This search covers 16 crystals of two elements. The aim is a bulk modulus of 199.79 GPa, with a tolerance of 10.00 GPa, and the bulk modulus is computed with r2SCAN in VASP 6.6.1 for one candidate at a time. Previous calculations supply the mean nearest-neighbour distance of each candidate. They are summarised in the following table.

| candidate | structure | mean nearest-neighbour distance (Å) |
|---|---|---|
| KBr | CsCl type | 3.442 |
| Si2Sn | P3m1 | 2.467 |
| NbPt | Pmma | 2.784 |
| AlPt | P2_13 | 2.604 |
| HgSe | wurtzite | 2.681 |
| RuAs2 | Pnnm | 2.456 |
| Si3Sn | C2/m | 2.405 |
| LaGe3 | Cu3Au type | 3.139 |
| BeO | rock salt | 1.812 |
| MoB3 | R-3m | 1.872 |
| BeTe | rock salt | 2.685 |
| CdTe | P3_121 | 2.870 |
| MgTe | zinc blende | 2.797 |
| SrI2 | fluorite | 3.483 |
| RuP2 | Pnnm | 2.272 |
| VS | I4_1md | 2.373 |

For crystals of two elements, previous results suggest that the mean nearest-neighbour distance and the bulk modulus tend to move in opposite directions: a larger mean nearest-neighbour distance mostly means a lower bulk modulus. The search makes use of this.

For the first candidate, HgSe, the result is 49.67 GPa. This falls short of the target. A candidate with a smaller mean nearest-neighbour distance is needed, and MoB3, with a mean nearest-neighbour distance of 1.872 Å, gives 279.25 GPa. The last two results define a straight line that reaches the target at a mean nearest-neighbour distance of about 2.152 Å. Among those left, RuP2 is closest (2.272 Å), and its result is 201.26 GPa. The result lies close enough to 199.79 GPa, which makes this crystal the one we wanted. The search ended after three runs.